Finding the share of S replaced by Te at which ZnHgSeS (P3m1) has the desired volume per atom

For ZnHgSeS (P3m1), the share of S replaced by Te is sought at which the volume per atom equals 26.5 Å³ to within 0.2 Å³. The calculations use PBE in GPAW. Runs can be carried out at the following settings only: 0, 33.3, 66.7 and 100 %.

Starting at 66.7 %, the result is 28.2 Å³.

As the value is above the target and one run cannot show the direction, the next run is at 100 %. The result is 29.9 Å³.

From a straight line through the last two points, about 33 % is expected to meet the target. The nearest setting is 33.3 %, and it gives 26.6 Å³.

This result, 26.6 Å³ at 33.3 %, meets the target of 26.5 Å³. The search ends after three runs.